PBE calculations in VASP are run one candidate at a time to find which of 13 films with (110) faces that contain silver has a work function of 3.246 eV, within 0.050 eV.

For the candidates, earlier calculations provide the mean nearest-neighbour distance listed here.

```
candidate           crystal structure                     film  mean nearest-neighbour distance (Å)
AgAu(110)                      P4/mmm                   10.3 Å                               2.8876
Al2CoAg(110)                   P4/mmm                    4.1 Å                               2.5351
Al2NiCu2Ag(110)                  P4mm                    4.3 Å                               2.5015
Na3Y3InTl2Ag3(110)                  –   8 Å, Tl at the surface                               3.1143
Mg4CdAg5(110)                  P4/mmm                    7.1 Å                               2.8499
Sr2ZnAg3(110)                       –   8 Å, Zn at the surface                               2.9217
TiAlAgRu(110)                   F-43m                    4.4 Å                               2.5119
LiAg(110)                   CsCl type                   13.5 Å                               2.7239
ScAg(110)                   CsCl type                    7.3 Å                               2.9043
InAgAu2Sn2(110)                     –   9 Å, Ag at the surface                               2.8089
LiMg2Ag(110)                  Heusler                   11.8 Å                               2.8515
Al3NiAg2(110)                  P4/mmm                    8.4 Å                               2.6305
Nb3Ag2(110)                         –  12 Å, Ag at the surface                               2.8393
```

In earlier results for films with (110) faces that contain silver, crystals with a larger mean nearest-neighbour distance mostly show a smaller work function, and the candidates are chosen accordingly.

The search begins with Sr2ZnAg3(110), which gives 3.131 eV. Too low. Next comes AgAu(110), whose mean nearest-neighbour distance is smaller at 2.8876 Å, and it gives 4.553 eV. Too high. Next comes ScAg(110), whose mean nearest-neighbour distance is larger at 2.9043 Å, and it gives 3.514 eV. After three runs, no crystal matching the target of 3.246 eV was found. The results and the search rule place the required mean nearest-neighbour distance between 2.9043 Å and 2.9217 Å. No remaining candidate lies in this interval. Closest so far: Sr2ZnAg3(110), with 3.131 eV.